## Screening crystals that contain arsenic for a chosen band gap

We search 9 crystals that contain arsenic for a band gap of 1.131 eV, within 0.050 eV, calculating one candidate after another with PBEsol+D3(BJ) in Quantum ESPRESSO. Before these calculations, the structures had been relaxed with PBE.

For all candidates the mean atomic mass is known in advance:

```
candidate,structure,mean atomic mass (u)
Ga2AsP,Cm,61
Ga8Sb3As3P2,P3m1,76
Al2AsP,Cm,40
GaInAsN,Pmm2,68
Ga5AsP4,I-4m2,55
AlGa2As3,Imm2,65
GaAl3As4,P-43m,56
Al2In2Sb2AsP,Pm,79
AlAs,zinc blende,51
```

The choice follows a trend seen for crystals that contain arsenic. Earlier results show that a higher mean atomic mass mostly comes with a smaller band gap. First up is Al2AsP, which gives 1.346 eV. Too high. We move to a higher mean atomic mass and take AlAs, with 51 u, which gives 1.381 eV. AlAs went the wrong way despite its mean atomic mass. So mean atomic mass alone does not decide it, and the search goes on. Since that is too high, we choose GaAl3As4, with a higher mean atomic mass of 56 u, and obtain 0.930 eV. A linear estimate through the last two points suggests a mean atomic mass near 54 u. Ga5AsP4, with 55 u, is the nearest candidate left, and it gives 1.158 eV. This is the crystal we were after, found after four runs.